Among 12 crystals of three elements, we look for a Debye temperature of 694 K with a tolerance of 20 K. The Debye temperature of each candidate is calculated with MACE-MPA-0 in MACE 0.3.16, one at a time.

Before choosing, we collect what is already known. Earlier calculations provide the volume per atom for each candidate:

```
candidate   structure  volume per atom (Å³)
Zr3Hf2Se10       R-3m                  22.0
PbBiO2       P6_3/mmc                  20.3
Ge5Sn2Pb3       I-4m2                  30.7
HfTaN          Pmn2_1                  14.4
Ti3NbO8            Cm                  12.8
Ru6WMo          P-6m2                  14.5
Sc3SN2           Immm                  13.3
FeCo3Si4           R3                  10.7
Sr3Al2O6       I4/mmm                  13.2
Al3AsP2          P3m1                  21.5
PdPtGe2        Pmc2_1                  16.6
Ni3IrSi4           Pm                  12.8
```

To decide which candidate to try, we use what is known about crystals of three elements. Earlier results show that those with a larger volume per atom mostly have a lower Debye temperature.

The first calculation is for Ge5Sn2Pb3 and gives 153 K. Too low. Following the rule of thumb, we pick Sr3Al2O6, with a smaller volume per atom of 13.2 Å³. The result is 540 K. The result is below the target. The next choice is a crystal with a smaller volume per atom: FeCo3Si4, at 10.7 Å³. It gives 676 K. This crystal meets the target of 694 K within the tolerance. The search ends here, after three runs.